## A target formation energy among crystals of space group Cmmm

Here the target is a formation energy of -1.8678 eV/atom, within 0.0700 eV/atom. There are 10 crystals of space group Cmmm to choose from. We work through them one at a time with HSE06 in the unnamed code. Earlier calculations give the mean nearest-neighbour distance of each candidate. They are listed below.

```
candidate  mean nearest-neighbour distance (Å)
GaMoO4                                    1.93
SrCd2O3                                   2.22
Hf2NbN                                    2.19
VMoGe4                                    2.64
V5Au                                      2.46
V5Ru                                      2.51
Al4Ni3Pt                                  2.51
V5Ir                                      2.51
InMoO4                                    1.97
AlMoO4                                    1.89
```

Among crystals of space group Cmmm, a larger mean nearest-neighbour distance mostly goes with a higher formation energy. We use this to choose the next candidate.

The first candidate is Al4Ni3Pt. Its formation energy comes out at -0.8184 eV/atom.

The result is above the target. We move to Hf2NbN, with a smaller mean nearest-neighbour distance of 2.19 Å. Its result is -0.8129 eV/atom.

So Hf2NbN moved us away from the target. The rule of thumb fails here, and the mean nearest-neighbour distance is not the whole story. The search goes on. A smaller mean nearest-neighbour distance should bring the value down. So we try AlMoO4, at 1.89 Å. The result is -2.3611 eV/atom.

Drawing a straight line through the last two results suggests a mean nearest-neighbour distance of about 1.99 Å. Next is InMoO4, which comes nearest with 1.97 Å. It returns -1.7646 eV/atom.

The last two results, joined by a straight line, point to a mean nearest-neighbour distance of roughly 1.96 Å. Next: GaMoO4 (1.93 Å), result -1.8434 eV/atom.

This crystal meets the target of -1.8678 eV/atom. The search is complete.